For MgZnF4 (I4_1/amd), we look for the pressure that gives a lattice parameter a of 4.9696 Å, accepting a deviation of 0.0050 Å. The runs are done with GPAW 26.7.0 at the PBE level. No settings other than 0, 2.5, 5 and 7.5 GPa can be used for a run.

We start at 0 GPa and obtain 5.0360 Å. Known from physics: pressure usually shortens the lattice parameters. With the current value too high, the search moves to 2.5 GPa and obtains 5.0008 Å. A straight line through the two latest points gives about 4.7 GPa. We run the nearest available setting, 5 GPa, and get 4.9684 Å. The target is reached within the tolerance after three runs, and the search is complete.